Selection among crystals of space group Pm by mean nearest-neighbour distance

Candidates are calculated one after another until one has a mean nearest-neighbour distance of 2.698 Å, within 0.030 Å. The pool holds 12 crystals of space group Pm. The method is PET-OMat-S in UPET 0.3.1. Already known for all candidates is the mean atomic mass. It appears in the table.

| candidate | mean atomic mass (u) |
|---|---|
| HfCo2NiSi4 | 58 |
| AlGa5Sb6 | 92 |
| Si5GeP8 | 33 |
| Mg2ZnCdTe4 | 92 |
| Ni8Si7Ge | 46 |
| Co3NiSb3As5 | 81 |
| Ta2NbAsO10 | 49 |
| TaNiSiGe | 85 |
| Ca2ZnGe3H2 | 46 |
| AlGaSbP | 62 |
| CrMo3CN3 | 49 |
| AlAuIr3B7 | 73 |

Earlier results for crystals of space group Pm show a trend. Those with a higher mean atomic mass mostly have a larger mean nearest-neighbour distance. This guides the choice of candidate.

The first candidate is TaNiSiGe. Its mean nearest-neighbour distance comes out as 2.440 Å. The target is higher. Hence AlGa5Sb6 is tried, whose mean atomic mass is higher at 92 u. Its value is 2.691 Å. With this result the search is complete after two runs. This crystal is the answer.